### Locating the biaxial strain in the (0001) plane at which SiSn (P-6m2) reaches a set minimum direct gap

The aim is to find the biaxial strain in the (0001) plane at which SiSn (P-6m2) has a minimum direct gap of 0.297 eV, to within 0.010 eV. Calculations use MS2 in GPAW 26.7.0. Runs are possible only at 0, +0.75, +1.5 and +2.25 %, so the answer is limited to these settings.

At 0 %, the first result is 0.577 eV. Run one was made at the edge of the available settings. Its value was too high, which leaves settings on one side only. Setting +1.5 % comes next and gives 0.385 eV. The straight line through the last two results meets the target at roughly +2.19 %. Running at the nearest setting, +2.25 %, gives 0.293 eV. The result is close enough to 0.297 eV, and no further runs are needed.